The aim is to find the strain along [001] under uniaxial stress that brings the band gap of Si3SnC4 (Amm2) to 1.469 eV with a tolerance of 0.006 eV. Calculations are carried out at the GFN1-xTB level in tblite 0.8.0. The settings considered here are limited to 0, +1.5, +3 and +4.5 %.

A first run is performed at +3 % and gives 1.512 eV. The value so far is above the target. To establish the direction of change, a second run is made at +4.5 %, returning 1.471 eV. The result agrees with 1.469 eV to within the tolerance, so the search ends here, after two runs in total.